Which of 12 crystals that contain boron has a minimum direct gap of 8.85 eV, within 0.10 eV? The minimum direct gap is calculated for one candidate at a time, with PBE+D3(BJ) in GPAW. We start from known values of the volume per atom. Earlier calculations give them for all candidates, as listed below.

| candidate | structure | volume per atom (Å³) |
|---|---|---|
| BAs | zinc blende | 13.56 |
| InB5N6 | R32 | 9.97 |
| BN | zinc blende | 5.85 |
| B2PN | Cmm2 | 12.52 |
| BP | zinc blende | 11.46 |
| AlB3As4 | Imm2 | 19.28 |
| MgB2Br8 | P-3m1 | 30.29 |
| GaB3P4 | P-43m | 13.60 |
| GaBP2 | P3m1 | 15.82 |
| AlB2Sb2As | P3m1 | 19.50 |
| B4PN3 | R-3m | 10.94 |
| BPS4 | I222 | 21.21 |

Among crystals that contain boron, a larger volume per atom mostly goes with a smaller minimum direct gap. This follows from earlier results and guides the search. We start with GaBP2, which gives 0.93 eV. Since the value is too low, we move to a smaller volume per atom. The candidate is InB5N6 (9.97 Å³), which gives 3.17 eV. The result is below the target. The next choice is BN, with a smaller volume per atom of 5.85 Å³. It gives 8.87 eV. This crystal is the one we looked for. The search ends here.